Using PBE+D3 in SIESTA, we look for the pressure at which the minimum direct gap of CuH4C5SN3 (P2_1) equals 1.179 eV to within 0.005 eV. We can run the calculation at 0, 2, 4 and 6 GPa, and at no other setting.

The first run, at 0 GPa, gives 1.256 eV.

Because the first run already sat at the end of the range and came out too high, every remaining setting lies on one side of it. We therefore continued with 4 GPa and obtained 1.181 eV. This meets the target of 1.179 eV within the tolerance, so no further runs are needed.